Biaxial strain in the (001) plane and the mean nearest-neighbour distance of CoNiB (Ima2)

We search for the biaxial strain in the (001) plane that brings the mean nearest-neighbour distance of CoNiB (Ima2) to 2.1195 Å within 0.0020 Å, using PET-OMat-S in UPET. The setup permits calculations at -1.6, -0.8, 0, +0.8 and +1.6 % and at no other settings.

We start at -0.8 % and obtain 2.1088 Å.
The current result is too low, and stretching a crystal usually moves its atoms apart. The search therefore tries 0 % next and obtains 2.1186 Å.
That result meets the tolerance, and the search ends after two runs.